Looking among crystals of space group C222_1 that contain phosphorus for a set band gap

Which of 10 crystals of space group C222_1 that contain phosphorus has a band gap of 1.124 eV, to within 0.200 eV? The band gap is calculated with PBE in VASP 6.6.1, one candidate at a time. The table lists the volume per atom for each candidate, taken from earlier calculations.

```
candidate	volume per atom (Å³)
Ga3Sb2P	26.522
AlGa2AsPN	17.676
Ga3AsP2	21.751
GaIn2P3	24.438
Al3As2P	22.596
GaPO4	15.026
AlGaBP3	17.314
In3SbP2	29.487
AlPO4	15.797
AlGa2P3	20.855
```

Earlier results for crystals of space group C222_1 that contain phosphorus show that those with a larger volume per atom mostly have a smaller band gap. This guides the choice here, though the rule is drawn from crystals of space group C222_1 that contain phosphorus only.

For AlGa2AsPN, the first candidate, the band gap is 0.698 eV.

Below the target, so the search moves to a smaller volume per atom. AlPO4, with 15.797 Å³, gives 5.472 eV.

A straight line through the two latest results meets the target at a volume per atom of about 17.508 Å³. AlGaBP3 (17.314 Å³) is the nearest still untried, and it gives 1.231 eV.

This is the crystal in question, and the search ends.